**Finding a wanted maximum zone-centre phonon frequency without LO shift among crystals of space group I4/m**

The aim is to find, among 12 crystals of space group I4/m, one with a maximum zone-centre phonon frequency without LO shift of 504.89 cm⁻¹ ± 20.00 cm⁻¹. Candidates are calculated one by one with SevenNet-l3i5 in SevenNet. The following table gives the mean nearest-neighbour distance of every candidate. The values come from earlier calculations.

| candidate | mean nearest-neighbour distance (Å) |
|---|---|
| Ru4W | 2.719 |
| Hf4CrN5 | 2.235 |
| Sr2ScVO6 | 2.076 |
| Sn5TeS4 | 2.883 |
| Ca2ZrHfO6 | 2.159 |
| Sr2PtTeO6 | 2.183 |
| HfSnPb2O6 | 2.205 |
| Ca2TaBiO6 | 2.127 |
| Ta4C5 | 2.191 |
| Ti4CrN5 | 2.095 |
| Zr4CrN5 | 2.211 |
| TaPb2BiO6 | 2.170 |

Among crystals of space group I4/m, earlier results link a larger mean nearest-neighbour distance to a lower maximum zone-centre phonon frequency without LO shift in most cases. We use this to choose.

We start with Sr2ScVO6, which gives 759.25 cm⁻¹.

To bring the value down, a crystal with a larger mean nearest-neighbour distance is chosen. This is Hf4CrN5 (2.235 Å), which gives 456.02 cm⁻¹.

The linear estimate for the mean nearest-neighbour distance is about 2.209 Å. Zr4CrN5 comes closest among the remaining candidates, at 2.211 Å. Result: 493.27 cm⁻¹.

This is the crystal sought. The search ends after three runs.